This entry searches 10 crystals that contain lithium for one whose band gap is 2.84 eV to within 0.10 eV. Candidates are calculated one after another with PBE, using SIESTA 5.4.2. Values of the mean nearest-neighbour distance from earlier calculations are available for all candidates and are shown below.

```
candidate     structure  mean nearest-neighbour distance (Å)
Li4Cd2GeSnS8         Pm                                2.399
Li3PSe4           I-42m                                2.382
LiNbO3              R3m                                1.914
NaLiSb2F12         R-3m                                1.970
Li7Sn2             Cmmm                                2.757
Li3Si2           P4/mbm                                2.550
Li3Mg5            Im-3m                                3.004
LiMg          CsCl type                                2.971
Li2CdSnS4        Pmn2_1                                2.458
KLiTa2O6            R32                                2.100
```

Earlier results for crystals that contain lithium show that those with a larger mean nearest-neighbour distance mostly have a smaller band gap, and this guides the choice of candidates. The calculation for Li3PSe4, the first candidate, yields a band gap of 1.85 eV. Since the result lies below the target, the next candidate should have a smaller mean nearest-neighbour distance. The crystal KLiTa2O6, with 2.100 Å, gives 2.38 eV. To bring the result up, a crystal with a smaller mean nearest-neighbour distance is needed, and NaLiSb2F12, with a mean nearest-neighbour distance of 1.970 Å, gives 4.06 eV. The search ends here without a match. Taken together, the results so far and the rule that guided the search place the mean nearest-neighbour distance of the wanted crystal between 1.970 Å and 2.100 Å, yet none of the untried candidates falls in that range. The closest value found was that of KLiTa2O6, at 2.38 eV.